Target: a maximum zone-centre phonon frequency without LO shift of 675.4 cm⁻¹ (tolerance 0.7 cm⁻¹) for GaInO3 (Cmc2_1), to be reached by adjusting the strain along [100] under uniaxial stress. Method MACE-MPA-0+D3(BJ), code MACE. The available settings are -1.5, -0.75, 0, +0.75 and +1.5 %, and runs at any other setting are not possible.

The search begins at 0 %, which gives 668.4 cm⁻¹. The value is too low, and a single point gives no direction. A second run at +0.75 % gives 665.0 cm⁻¹. A linear estimate from the last two runs puts the target near -1.54 %. The next run is at -1.5 %, the closest setting available, and gives 675.1 cm⁻¹. That meets the target of 675.4 cm⁻¹. Search complete.